### Finding the shear strain between [110] and [001] at which Ba3ZrTi2O9 (P4/mmm) reaches a target minimum direct gap

We look for the shear strain between [110] and [001] that brings the minimum direct gap of Ba3ZrTi2O9 (P4/mmm) to 2.59 eV (tolerance 0.01 eV), using TASK in GPAW 26.7.0. These calculations use structures relaxed earlier with r2SCAN. Runs are possible only at 0, +1.5, +3 and +4.5 %.

We start at 0 % and get 2.72 eV. The opening run takes an extreme setting. Its value comes out too high, so only the settings on one side stay in play. Next is +3 %, which gives 2.64 eV. A linear estimate places the target at about +4.9 %. Since +4.5 % is the nearest available setting, the next run uses it and gives 2.59 eV. The result is close enough to the target of 2.59 eV. The search stops here.